The question for this entry: at which pressure does the mean nearest-neighbour distance of Al2GaAs3 (Imm2) reach 2.409 Å, within 0.003 Å? We answer it with PBEsol calculations in VASP 6.6.1. Calculations can be done at 0, 1.5, 3, 4.5 and 6 GPa, and at no other setting.

The first run, at 3 GPa, gives 2.425 Å. The current result is too high. It helps to recall that pressure usually brings the atoms closer together. Following that, we moved to 4.5 GPa, with a result of 2.411 Å. The result lies within the tolerance, and we stop the search at this point.